The task: find the share of Ge replaced by Si at which the effective hole mass of ZrMnIrGe (F-43m) comes to 0.281 mₑ, within 0.006 mₑ. The runs use PBEsol in the unnamed plane-wave code. For this search, the available settings are 0, 33.3, 66.7 and 100 %. Values in between cannot be calculated.

The search begins at 100 %, with a result of 0.356 mₑ. Because the first run sat at the end of the range and came out too high, only one side can be searched. 33.3 % is tried next. It yields 0.282 mₑ. It meets the tolerance. In total the search took two runs.